For BiO2 (P4_2/mnm), the pressure is sought at which the mean nearest-neighbour distance equals 2.1955 Å within 0.0030 Å. The search uses MACE-MPA-0 as implemented in MACE. The set of permitted settings is limited to 0, 2, 4 and 8 GPa, and any run must use one of these.

The first run, at 0 GPa, gives 2.2486 Å. The value so far is too high. Since pressure usually brings the atoms closer together, the next setting lies on the side this indicates, and 2 GPa gives 2.2327 Å. Fitting a straight line to the last two results puts the target at roughly 6.7 GPa. The closest setting that can be used is 8 GPa, and it gives 2.1956 Å. This falls within tolerance, so the search is complete after three runs.